The task is to find the pressure at which BaF2 (fluorite) has a minimum direct gap of 7.60 eV, to within 0.03 eV. The calculations use PBEsol in VASP 6.6.1. We can only run the calculation at the following settings: 0, 4, 8 and 12 GPa.

We begin with 0 GPa, which gives 6.95 eV.

The first run used a setting at one end of the range, and its value came out too low. That leaves only settings on one side, so the next run uses 8 GPa, which gives 7.45 eV.

A linear estimate from the last two runs puts the target near 10.4 GPa. We run at 12 GPa, the closest available setting, and get 7.61 eV.

Since this lies within the tolerance, we stop here.